Finding the biaxial strain in the plane normal to [001] that gives PbO2 (rutile) the wanted shortest interatomic distance

At which biaxial strain in the plane normal to [001] does the shortest interatomic distance of PbO2 (rutile) reach 2.124 Å, within 0.003 Å? We answer this with PBEsol calculations in the unnamed code. Only -3, -2.4, -1.2, -0.6 and 0 % are available as settings for the runs.

The first run, at 0 %, gives 2.174 Å. With the value too high, we turn to −0.6 %, because stretching a crystal usually moves its atoms apart. This run gives 2.161 Å.

The linear estimate from the last two runs points to about −2.31 %, so we run the nearest setting, −2.4 %, and get 2.125 Å. This meets the target of 2.124 Å within the tolerance, which ends the search after three runs.